Tuning the formation energy of TaNb3O8 (Pmmm) by share of Nb replaced by Ti

At what share of Nb replaced by Ti does TaNb3O8 (Pmmm) have a formation energy of -3.1144 eV/atom, to within 0.0200 eV/atom? I find out with calculations in MACE, using MACE-MPA-0. Only the settings 0, 33.3, 66.7 and 100 % are open to calculation.

The first run, at 66.7 %, gives -2.9557 eV/atom.

Too high. To find the direction I need a second point, and at 100 % I obtain -3.1127 eV/atom. This meets the target of -3.1144 eV/atom within the tolerance, so no further run is needed.